At which share of Zn replaced by Cd does the lattice parameter c of HgZnTe2 (Cm) come to 7.4241 Å, within 0.0100 Å? We answer this with MACE-MPA-0 calculations in MACE. Calculations are available only at 0, 33.3, 66.7 and 100 %.

We begin at 100 %, which gives 7.7200 Å.
Because the first run, at the end of the range, produced a value above the target, the search continued on the only side left. The run at 33.3 % gave 7.5385 Å.
The last step moved in the right direction but not far enough, so the next run is at 0 %, further on. It gives 7.4242 Å.
This result lies within the tolerance, which ends the search after three runs.